**Locating the pressure at which Si5Ge4Sn (R3m) attains a given lattice parameter a**

The aim here is to find the pressure for which Si5Ge4Sn (R3m) has a lattice parameter a of 3.9073 Å, within 0.0030 Å, using PBEsol calculations in VASP. Runs are limited to 0, 1, 2 and 4 GPa, and no intermediate settings are available.

The initial calculation at 0 GPa yields 3.9726 Å. Physically, pressure usually shortens the lattice parameters. As the value so far is too high, the next run was made with 2 GPa, which yields 3.9382 Å. From the last two runs, a linear estimate puts the target at roughly 3.8 GPa. The run at 4 GPa, the nearest available setting, gives 3.9074 Å. The target value is thus reached within the tolerance, and the search ends at this point.

All runs mentioned in this section appear in the table that follows, arranged in the order of their execution.

| pressure (GPa) | a (Å) |
|---|---|
| 0 | 3.9726 |
| 2 | 3.9382 |
| 4 | 3.9074 |